Runs with r2SCAN in VASP 6.6.1 determine at which pressure the mean nearest-neighbour distance of KCdI3 (cubic perovskite) equals 3.08 Å, within 0.01 Å. The search is limited to the settings 0, 2, 4, 6 and 8 GPa.

A first run at 0 GPa returns 3.22 Å. Because pressure usually brings the atoms closer together, a result that is too high points to 2 GPa as the next setting. That run gives 3.14 Å. From a linear estimate on the last two points, the target lies at about 3.5 GPa. The run at the nearest setting, 4 GPa, gives 3.08 Å. With the result inside the tolerance around the target of 3.08 Å, the search finishes after three runs.